Searching crystals of space group R-3m for a target effective electron mass

I searched 8 crystals of space group R-3m for an effective electron mass of 1.07 mₑ, allowing 0.02 mₑ either way, calculating one candidate at a time with TPSS in Quantum ESPRESSO 7.5. The geometries were relaxed with r2SCAN in a separate step before I ran these calculations.

Each candidate's band gap is known from earlier calculations and is given in the following table.

| candidate | band gap (eV) |
|---|---|
| Ba2ZnB2O6 | 4.03 |
| MgCN2 | 3.98 |
| CaCN2 | 3.99 |
| Ba2CaB2O6 | 4.60 |
| KICl2 | 2.28 |
| Ba2MgB2O6 | 5.10 |
| RbICl2 | 2.27 |
| CsICl2 | 2.41 |

For crystals of space group R-3m, the earlier data suggest a pattern: the band gap and the effective electron mass mostly move in opposite directions. So when I needed a smaller effective electron mass, I looked at candidates with a larger band gap.

For the first candidate, MgCN2, I obtained 0.96 mₑ. Since the result was too low, the next candidate needed a smaller band gap. I chose CsICl2, with 2.41 eV, and got 1.08 mₑ. The value is close enough to 1.07 mₑ, so this crystal is the one I wanted, found after two runs.